At what thickness of a film with (010) faces does ZrTiSi4 (Amm2) reach a density of states near the Fermi level of 0.515 states/eV per atom, within 0.020 states/eV per atom? I addressed this with a series of LDA calculations in VASP. Before these calculations, I had relaxed all structures with PBEsol. Calculations can be carried out only at the following settings: 3.6, 5.4, 7.2 and 9 Å.

My first run used 5.4 Å and gave a value of 0.807 states/eV per atom. With the result above the target and no direction yet known, I tried 9 Å next, which gave 0.509 states/eV per atom. The result agrees with the target within the tolerance, and the search was complete after two runs.